### Finding the biaxial strain in the (111) plane that gives SrSnO3 (cubic perovskite) the volume per atom I want

The aim is to locate the biaxial strain in the (111) plane for which the volume per atom of SrSnO3 (cubic perovskite) comes to 13.917 Å³ within 0.030 Å³, using CHGNet 0.3.0 in the chgnet package. The calculations can only be done at -1.5, 0, +1.5 and +3 %, not at values in between.

A first calculation at +3 % comes out at 14.373 Å³. The value so far is too high, and since stretching a crystal usually gives it more volume, the next setting to try is +1.5 %, which gives 14.145 Å³.

A linear estimate from the last two results points to roughly 0.0 %. Running at 0 %, the nearest setting to that, gives 13.931 Å³. That is within the tolerance of the target, so the search stops here.

Here is the full list of runs, in the same order as I went through them above.

| strain (%) | volume per atom (Å³) |
|---|---|
| 3 | 14.373 |
| 1.5 | 14.145 |
| 0 | 13.931 |